Calculations with PBEsol in VASP are used to find, among 13 crystals of space group Cmm2 that contain phosphorus, one whose density equals 7.44 g/cm³ within 0.20 g/cm³. One candidate is calculated at a time. The following table gives the known mean atomic mass for all candidates.

```
candidate     mean atomic mass (u)
Mg3Sb2As2P2                  58.69
AlGa3As2P2                   55.99
BaPd2AsP                     91.21
Sc3Al3Ga2P8                  37.69
AlIn3As2P2                   72.90
AlIn3Sb2P2                   84.61
GaIn3Sb2P2                   89.96
Mg2Cr2P2BrCl                 41.24
AlGaIn2As2P2                 67.27
In2B2SbP3                    58.24
Ga2AsP                       61.34
GaB3Sb2P2                    50.95
BaPd2SbP                    100.58
```

The search draws on a tendency seen in earlier results for crystals of space group Cmm2 that contain phosphorus, where those with a higher mean atomic mass mostly also have a higher density.

GaB3Sb2P2 is taken first. Its density comes out as 5.09 g/cm³. This result is too low. A crystal with a higher mean atomic mass is therefore next. This is GaIn3Sb2P2, with a mean atomic mass of 89.96 u. It gives 5.28 g/cm³. Too low, so the search moves to a higher mean atomic mass. BaPd2SbP, with 100.58 u, gives 7.40 g/cm³. The search therefore ends with this crystal, having required three runs in total.